### Finding a crystal with a target band gap among crystals of space group Pnma that contain oxygen

To find which of 13 crystals of space group Pnma that contain oxygen has a band gap of 3.8 eV, within 0.2 eV, we run LDA calculations in SIESTA on one candidate at a time.

Each candidate's formation energy is known from earlier calculations and is shown below.

| candidate | formation energy (eV/atom) |
|---|---|
| MgSiO3 | -3.136 |
| LiFePO4 | -2.266 |
| SrCaO2 | -3.284 |
| KTaO3 | -2.877 |
| MgGeO3 | -2.388 |
| CdTiO3 | -2.708 |
| Li3VO4 | -2.696 |
| SrZrO3 | -3.821 |
| Li3PO4 | -2.683 |
| K2SnO3 | -1.920 |
| LiFeAsO4 | -1.646 |
| ZnSeO3 | -1.335 |
| LiFeNO4 | -1.230 |

Earlier results for crystals of space group Pnma that contain oxygen show that those with a higher formation energy mostly have a smaller band gap. We use this to guide the choice.

Candidate one is K2SnO3, and its band gap is 2.2 eV. The result is below the target, so we move to a lower formation energy. The crystal MgGeO3, at -2.388 eV/atom, gives 2.9 eV. Draw a straight line through the last two results: it reaches the target at a formation energy of about -2.990 eV/atom. Among those left, KTaO3 with -2.877 eV/atom is nearest. Its result is 1.8 eV. KTaO3 does not follow the rule of thumb, since its result is further from the target. So formation energy is only a rough guide, and the search continues. Since the value is too low, the next candidate has a lower formation energy: SrZrO3 with -3.821 eV/atom, giving 3.7 eV. So this is the crystal we wanted, found after four runs.